The task is to find out at which thickness of a film with (001) faces the band gap of NaBr (rock salt) equals 3.91 eV, within 0.01 eV, using calculations with LDA+SOC in GPAW. Keep in mind that the structures were first relaxed with PBE, and only then were the values calculated with another method. One practical point before we go on: calculations can be done only at 6, 9.1, 12.1 and 15.1 Å.

The first run, at 12.1 Å, gives 3.73 eV. This value is below the target. With only one run, we cannot yet tell which direction helps, so we try 9.1 Å next and get 3.78 eV. Good direction, but not enough. We try 6 Å, further on, which gives 3.91 eV. This result is within the tolerance, and we are done after three runs.